## Adjusting the pressure to reach a target minimum direct gap in YNbO4 (Cmmm)

For YNbO4 (Cmmm), a minimum direct gap of 3.704 eV is wanted, with a tolerance of 0.008 eV. The pressure is changed from run to run, and the minimum direct gap is calculated each time with G0W0@PBE in ABINIT. Before these calculations, the crystal structures had been relaxed with PBE. The choice of settings is limited, since a run can be set up only at 0, 2.5, 5 and 7.5 GPa.

The first run is made at 0 GPa, and a value of 3.643 eV is obtained.

A value that is too low was found at the first setting, which lies at the edge of the available range. All remaining candidates are on one side of it. 2.5 GPa is therefore chosen, and the result is 3.686 eV.

Moving in the same direction as before, the next run is made at 7.5 GPa. This is done because the last step went the right way but not far enough. It gives 3.769 eV.

The results at 2.5 GPa and 7.5 GPa lie on either side of the target. The next run is therefore made at 5 GPa, which lies between them, and 3.726 eV is obtained.

No available setting gives a result within the tolerance. The target, 3.704 eV, falls between the results of 2.5 GPa and 5 GPa, which are adjacent settings. Of these, 2.5 GPa comes closest, with 3.686 eV. If a straight line is drawn between the two results, it meets the target at roughly 3.6 GPa.